At what biaxial strain in its plane does the electron affinity of Al2NCl (single layer) reach 2.957 eV, to within 0.006 eV? In this example we answer that question with PBEsol calculations in Quantum ESPRESSO 7.5. The crystal structures used here had already been relaxed with PBE, which is a different method. We are limited to a fixed set of settings here, namely 0, +0.75, +1.5 and +3 %, so no other values can be chosen.

We begin at 0 %, which gives 2.992 eV. Our first run sat at one end of the range of settings, and the value it gave was too high. The only way forward is towards the other end, so we try +1.5 % next and obtain 2.938 eV. A straight line through the last two runs reaches the target at about +0.97 %. The nearest setting available is +0.75 %, which gives 2.968 eV. So no available setting is close enough. The target of 2.957 eV lies between the results of the neighbouring settings +0.75 % and +1.5 %, both outside the tolerance. We report +0.75 % as the closest, with 2.968 eV, and note that a straight line between the two results reaches the target at about +1.03 %.